Using r2SCAN in VASP, I searched for the pressure at which NbPb2BiO6 (P4/mmm) has a volume per atom of 14.570 Å³, within 0.030 Å³. Runs were only possible at 0, 2, 4 and 6 GPa, so the answer is limited to those points.

Starting at 0 GPa, the result is 15.224 Å³.
So far the result is too high, and pressure lowers the volume per atom. That points to 2 GPa, and running it gave 14.991 Å³.
Linearly, the last two runs point to about 5.6 GPa. I used 6 GPa, the nearest setting, and got 14.582 Å³.
With that, the target is met within tolerance and no further runs are needed.